The aim is to find, among 9 single layers, one with an electron affinity of 3.5 eV to within 0.1 eV. I compute the electron affinity for one candidate at a time using HSEsol in the unnamed code. The geometries come from an earlier relaxation with PBEsol, not from the method used for the properties.

I start from the band gap values of the candidates, known from earlier calculations and collected in the following table.

| candidate | band gap (eV) |
|---|---|
| In2Sb4Te9 | 0.4 |
| CrBrO | 2.9 |
| IrBr3 | 3.2 |
| PbSeO3 | 4.9 |
| Bi2Sb4Te9 | 1.1 |
| Y2Sb4Te9 | 1.4 |
| Cr2BrClO2 | 3.1 |
| Sc2Sb4Te9 | 1.2 |
| AlBr3 | 5.3 |

For single layers, earlier results indicate that the electron affinity is mostly smaller where the band gap is larger. This guides my choice.

I start with In2Sb4Te9, whose electron affinity comes out as 4.8 eV. The result exceeds the target. I therefore choose CrBrO, whose band gap is larger at 2.9 eV, and obtain 4.0 eV. The last two results, joined by a straight line, place the target at a band gap of roughly 4.5 eV. I take PbSeO3, whose band gap of 4.9 eV is closest, and obtain 1.9 eV. A straight line through the last two results puts the target at a band gap of about 3.4 eV. Of the remaining candidates, IrBr3 (3.2 eV) comes closest and gives 3.5 eV. IrBr3 meets the target with 3.5 eV, reached after four runs.